Finding the biaxial strain in its plane that gives CoNiBr4 (single layer) the wanted band gap

The question here is what biaxial strain in its plane brings the band gap of CoNiBr4 (single layer) to 2.081 eV, to within 0.005 eV. Calculations with LDA+U in VASP answer it. Structures: relaxed earlier with PBE, then used as they were. The runs are limited to the following settings: 0, +0.75, +1.5 and +2.25 %.

The first calculation, at +0.75 %, gives 1.900 eV. That's too low, and one run doesn't show which way to go, so the next is at +1.5 %. It gives 2.067 eV. That moved toward the target but fell short. The next run, at +2.25 %, gives 2.079 eV. That meets the target of 2.081 eV within the tolerance. The search is finished.